This search covers 14 crystals that contain lutetium. It seeks a mean nearest-neighbour distance of 2.682 Å (tolerance 0.030 Å) and calculates it with r2SCAN+rVV10 in the unnamed plane-wave code for one candidate at a time.

The mean atomic mass of each candidate is already known:

```
candidate         structure  mean atomic mass (u)
Lu2Ge2O5              P-3m1                 63.91
LuTaO4                   Pc                 69.99
Lu2Ti2O7              Fd-3m                 50.70
LuAuO2             P6_3/mmc                100.98
Lu2Ge2O7              Fd-3m                 55.20
LuScAu2Sn2            P-4m2                141.88
La3LuO6                  Cm                 68.77
LaLuGa2O6             I-42m                 54.93
LuMnRh2             Heusler                108.93
LaLuTa2S8                Cm                 77.69
Lu2Bi2AsCl             P3m1                146.38
LuNiSb         half-Heusler                118.47
LuYNi2Sb2             P-4m2                104.13
Lu4ScAl2GaO12            R3                 53.03
```

Guide for crystals that contain lutetium, from earlier results: a higher mean atomic mass mostly comes with a larger mean nearest-neighbour distance. The first candidate is LuAuO2. Its mean nearest-neighbour distance comes out at 2.074 Å. To bring the value up, Lu2Bi2AsCl follows, whose mean atomic mass of 146.38 u is higher. Result: 2.931 Å. The last two results, on a straight line, call for a mean atomic mass near 133.19 u. LuScAu2Sn2 comes closest with 141.88 u and gives 2.810 Å. Too high. Next comes LuNiSb, with a lower mean atomic mass of 118.47 u, giving 2.684 Å. That matches the target of 2.682 Å, so this is the crystal sought. The search ends after four runs.